The mean nearest-neighbour distance of WMoO6 (P4/mmm) should reach 1.886 Å, within 0.001 Å. The pressure needed for this is found by PET-MAD-S 1.6 calculations in UPET. Results can be obtained for 0, 2.5, 5 and 7.5 GPa, but not for intermediate or other settings.

At 5 GPa, the first run yields 1.880 Å.

The current value is too low, and pressure usually brings the atoms closer together. The search therefore moves to 0 GPa, which yields 1.893 Å.

A straight line through the last two runs reaches the target at about 2.7 GPa. The nearest available setting, 2.5 GPa, gives 1.886 Å.

The result meets the target of 1.886 Å within tolerance, so the search stops here, after three runs.